Target: an in-plane stress of -1.38 GPa ± 0.30 GPa for Ti2CdPb (Pmmm). The setting varied is biaxial strain in the (001) plane, and each run is an r2SCAN+rVV10 calculation in the unnamed plane-wave code. The available settings are limited to -1.5, -0.75, +0.75 and +1.5 %.

The search begins at -1.5 %, which yields -2.97 GPa.

It is known that more stretching needs more tensile stress. As the value at this point was too low, +0.75 % was chosen next and returned 1.45 GPa.

Drawing a straight line through the last two results puts the target near -0.69 %. At -0.75 %, the nearest setting available, the value is -1.45 GPa.

That lies close enough to -1.38 GPa, and the search stops after three runs.